# Finding the share of Sr replaced by Ba that gives SrO2 (Cmcm) a chosen lattice parameter c

Using r2SCAN+rVV10 in the unnamed plane-wave code, we look for the share of Sr replaced by Ba that gives SrO2 (Cmcm) a lattice parameter c of 4.9703 Å, within 0.0040 Å. Only a discrete set of settings can be examined here, namely 0, 6.25, 12.5 and 25 %.

The search starts at 12.5 %, where the calculation gives 4.9290 Å.

Too low, then. To learn which way the value moves, a second run is made at 25 %, yielding 4.9688 Å.

This is close enough to the target, and no further run is needed.